At which biaxial strain in the (001) plane the density of Al4Sb3As (I-42m) comes to 4.17 g/cm³, within 0.01 g/cm³, is settled here by calculations with PBEsol in VASP. Within this work, runs are possible at -2.4, -1.2, 0, +1.2 and +2.4 % and at no other settings.

At 0 %, the first run yields 4.12 g/cm³. It is known that stretching a crystal usually lowers its density. With the present value too low, the next run therefore uses -1.2 %, which yields 4.17 g/cm³. This is within the tolerance, so the search ends here.